We want the strain along [0001] under uniaxial stress at which the minimum direct gap of Si3Ge (P3m1) reaches 0.48 eV, within 0.01 eV, and we find it with PBE calculations in GPAW 26.7.0. We can only run calculations at -1.6, -0.8, 0, +0.8 and +1.6 %, so those are the settings we have to work with.

The first run, at 0 %, gives 0.61 eV. We're above the target, but with a single run we can't tell which direction helps. So we run at −0.8 % and get 0.55 eV. A straight line through the last two runs hits the target at about −1.73 %. The nearest setting we can use is −1.6 %, and it gives 0.48 eV. Close enough: the result sits within the tolerance, so the search ends here.